## Adjusting biaxial strain in the (100) plane to set the mean nearest-neighbour distance of GaInCu2O4 (Pnnm)

Objective: find the biaxial strain in the (100) plane at which the mean nearest-neighbour distance of GaInCu2O4 (Pnnm) reaches 1.927 Å within 0.002 Å. Each run is a PET-OMat-S+D3(BJ) calculation in UPET 0.3.1. Runs are available only at the following settings: -1, 0, +1 and +2 %.

Run 1, at 0 %: 1.903 Å. As stretching a crystal usually moves its atoms apart, a value that is too low indicates on which side to continue. The next run uses +2 % and yields 1.926 Å. This meets the target within the tolerance, which concludes the search.